Finding the biaxial strain in the (0001) plane that gives In6WO12 (R-3) a chosen mean nearest-neighbour distance

At which biaxial strain in the (0001) plane does the mean nearest-neighbour distance of In6WO12 (R-3) reach 2.0578 Å, within 0.0020 Å? We answer this with MACE-MPA-0 calculations in MACE 0.3.16. The calculations cover only the settings -1.5, -0.75, 0, +0.75 and +1.5 %.

At 0 %, the starting point, the calculation yields 2.0505 Å.
The value so far is too low. Since stretching a crystal usually moves its atoms apart, the next run moves to +0.75 %, which gives 2.0585 Å.
This meets the target 2.0578 Å within the tolerance and ends the search after two runs.
Interpolation places the setting for exactly 2.0578 Å at about +0.684 %.